# Finding the biaxial strain in the (001) plane at which AlInSbAs (Pmm2) reaches a target in-plane stress

We determine at what biaxial strain in the (001) plane the in-plane stress of AlInSbAs (Pmm2) comes to −0.3 GPa within a tolerance of 0.1 GPa. The calculations are carried out with PET-MAD-S 1.6 in UPET. Only the settings -1, -0.5, +0.5 and +1 % are admissible in the runs, which means that the search proceeds over these values alone.

The search opens with a run at −1 %, which gives −0.7 GPa.

As the current result is too low and more stretching needs more tensile stress, the search continues on the side this indicates, with −0.5 %. That run gives −0.3 GPa.

The result therefore agrees with the target of −0.3 GPa within the tolerance, and no further runs are needed.